Minimum direct gap across crystals that contain silicon: looking for a match

Question for this entry: which of the 9 crystals that contain silicon reaches a minimum direct gap of 5.969 eV (within 0.200 eV)? Each candidate gets its own revTPSS calculation in VASP 6.6.1.

Here is the mean nearest-neighbour distance of each candidate, as known from earlier work:

| candidate | structure | mean nearest-neighbour distance (Å) |
|---|---|---|
| HfSiO4 | P6_3mc | 1.6813 |
| Si2PbC3 | P3m1 | 1.9255 |
| SiSn | P3m1 | 2.6000 |
| HfSiSn2O8 | Cmmm | 1.9217 |
| SiO2 | R32 | 1.6263 |
| Si3PbC4 | P3m1 | 1.9122 |
| SiO2 | C222_1 | 1.6180 |
| Sr2SiO4 | I4/mmm | 2.0369 |
| Si3Ge4Sn | P-43m | 2.4525 |

Earlier results for crystals that contain silicon show that those with a larger mean nearest-neighbour distance mostly have a smaller minimum direct gap. I use this to choose the next candidate.

Candidate 1 is HfSiO4. Result: 5.195 eV. That falls short, so I went to a smaller mean nearest-neighbour distance with SiO2 (C222_1) (1.6180 Å): 5.918 eV. Close enough to 5.969 eV. This is the one.